**Tuning the density of WMoSeS3 (P3m1) by biaxial strain in the (0001) plane**

This section determines the biaxial strain in the (0001) plane for which the density of WMoSeS3 (P3m1) is 6.693 g/cm³ within 0.020 g/cm³. All runs use rev-vdW-DF2 in VASP. Runs are available at -1, 0, +1 and +2 % and at no intermediate or further settings.

A first run at 0 % results in 6.792 g/cm³. The result so far is too high. Since stretching a crystal usually lowers its density, the next run used +1 %, which gave 6.686 g/cm³. The result is within the tolerance, which ends the search. In total, two runs were needed.